## Screening crystals of two elements for a target density

Here is how I searched 11 crystals of two elements for a density of 9.09 g/cm³, within 0.30 g/cm³. The runs used optB88-vdW in CP2K, one candidate at a time.

For guidance I used the mean atomic mass, which is known for all of them:

\begin{tabular}{lrr}
\hline
candidate & structure & mean atomic mass (u) \\
\hline
AlN & rock salt & 20.5 \\
InAu & CsCl type & 155.9 \\
SrSe & rock salt & 83.3 \\
TaN & rock salt & 97.5 \\
InSe & C2/m & 96.9 \\
AlSb & wurtzite & 74.4 \\
MgAu & CsCl type & 110.6 \\
HfCl4 & C2/c & 64.1 \\
SnC & P6\_3mc & 65.4 \\
LuTe & WC type & 151.3 \\
SnO & rock salt & 67.4 \\
\hline
\end{tabular}

I chose by mean atomic mass. In earlier results for crystals of two elements, crystals with a higher mean atomic mass mostly have a higher density.

First up was SnC. The result was 6.46 g/cm³. That falls short. A crystal with a higher mean atomic mass should help, so I ran InSe, whose mean atomic mass is 96.9 u. It gave 5.74 g/cm³. With InSe the result moved the wrong way. So mean atomic mass isn't the only factor. I continued from there. As the value fell short of the target, LuTe, whose mean atomic mass is higher at 151.3 u, was calculated next and gave 8.96 g/cm³. This one fits, so I stopped here.